# Selection by density within a set of crystals that contain cadmium

We sought to identify which of 12 crystals that contain cadmium has a density of 5.730 g/cm³, to within 0.100 g/cm³, by calculating the density of one candidate at a time with SevenNet-0 in SevenNet.

Below, the candidates are listed together with their previously known mean atomic mass.

| candidate | mean atomic mass (u) |
|---|---|
| ZnCdSeS (Pm) | 72.21 |
| MgZn2CdO4 (P1) | 41.43 |
| MgZnCd2O4 (Pmma) | 47.31 |
| MgZn2Cd3O6 (P3m1) | 49.02 |
| Cs2CdFeC6N6 (Fm-3m) | 36.89 |
| CdPbSe2 (R-3m) | 119.39 |
| CdRh2GePb2 (Fmm2) | 134.21 |
| CdPbTeSe (R3m) | 131.55 |
| NaCdSb (Pnma) | 85.72 |
| AlInCd3O6 (R3m) | 52.28 |
| CdSi2GeO7 (C2) | 32.11 |
| Mg2ZnCdO4 (P3m1) | 36.30 |

For crystals that contain cadmium, previous calculations indicate that those with a higher mean atomic mass mostly also have a higher density, and the next candidate was chosen on this basis.

MgZn2CdO4 was calculated first, with a density of 4.894 g/cm³. With the result below the target, the search moved to AlInCd3O6, whose mean atomic mass is higher at 52.28 u, and obtained 5.957 g/cm³. Joining the last two results by a straight line gives a mean atomic mass of approximately 49.96 u for the target. The candidate nearest to this, MgZn2Cd3O6 (49.02 u), returned 5.577 g/cm³. The search was therefore concluded without a match. The results, taken together with the guiding rule, place the mean atomic mass of the sought crystal between 49.02 u and 52.28 u, whereas no remaining candidate lies in that interval. Of the crystals examined, MgZn2Cd3O6 came nearest, with 5.577 g/cm³.